## Screening of single layers for a target effective hole mass

Which of 14 single layers has an effective hole mass of 0.71 mₑ, within 0.10 mₑ, is determined by calculating the effective hole mass for one candidate at a time with PBE in the unnamed plane-wave code. Listed below is the minimum direct gap of every candidate, as known from earlier calculations.

```
candidate      minimum direct gap (eV)
Sn2SeS                           1.311
SnPb5O6                          2.219
BiSbS3                           0.987
HfSe2                            1.490
Zr3TiS8                          0.726
Zr2PtSe3S3                       0.748
ZnGe2O3                          2.088
Sc2Sb2Te3SeS2                    1.324
BiSbSe3                          0.903
Cd5SnO6                          1.663
HfS2                             2.072
Ge5SnO6                          2.936
Bi2Sb2Te3SeS2                    0.887
Sr5SnO6                          1.083
```

A trend is known from earlier results for single layers: a larger minimum direct gap mostly goes with a larger effective hole mass. It is applied here to guide the choice. The first candidate is Sn2SeS, with a calculated effective hole mass of 0.34 mₑ. As the last value lies below the target, Sc2Sb2Te3SeS2, with a larger minimum direct gap of 1.324 eV, follows. It yields 0.64 mₑ. The target of 0.71 mₑ is met, so this is the crystal that was looked for.